The task is to find which of 13 sheets that contain hafnium has a work function of 5.89 eV, within 0.04 eV. We shall calculate the work function with PBE in GPAW, taking one candidate after another. The table below lists the mean nearest-neighbour distance of each candidate, taken from earlier calculations.

| candidate | mean nearest-neighbour distance (Å) |
|---|---|
| Hf6Ta2TeSe14S | 2.630 |
| Zr3HfTe4Se4 | 2.757 |
| HfVS4 | 2.416 |
| HfGe3Se6S2 | 2.559 |
| HfTiTe2Se2 | 2.670 |
| HfTiSe4 | 2.605 |
| HfTiTe4 | 2.817 |
| HfTaTe2S2 | 2.611 |
| ZrHfTa2Se8 | 2.632 |
| ZrHfV2S8 | 2.418 |
| HfMnPTe2 | 2.633 |
| HfMoSe4 | 2.594 |
| HfTiTe3Se | 2.707 |

Earlier results for sheets that contain hafnium show that those with a larger mean nearest-neighbour distance mostly have a smaller work function. We use this to guide our choice. We start with HfMoSe4, whose work function comes out as 5.66 eV. The result is below the target, so the next candidate should have a smaller mean nearest-neighbour distance. We choose HfGe3Se6S2, with 2.559 Å, and get 5.81 eV. Too low. Following the rule of thumb, we move to a smaller mean nearest-neighbour distance and try ZrHfV2S8 (2.418 Å), which gives 5.88 eV. That falls within the tolerance, so the search among the crystals is complete.